### Finding the thickness of a film with (11-20) faces that gives GaAlAs2 (R3m) a chosen ionisation energy

This part searches for a value of the thickness of a film with (11-20) faces that brings the ionisation energy of GaAlAs2 (R3m) to 5.500 eV. Results within 0.005 eV count as a match. The method is HSE06@PBE, and the program is GPAW. A relaxation with r2SCAN was done first. The calculations here use the resulting structures. The set of possible settings is 6.1, 8.1, 10.1 and 12.2 Å, and no others can be run.

The first calculation is at 12.2 Å. The result is 5.489 eV.

The first result, taken at the outermost setting, was under the target. The search can only move one way from there, so 10.1 Å followed, giving 5.501 eV.

This result is within the tolerance of the target. The search ends here.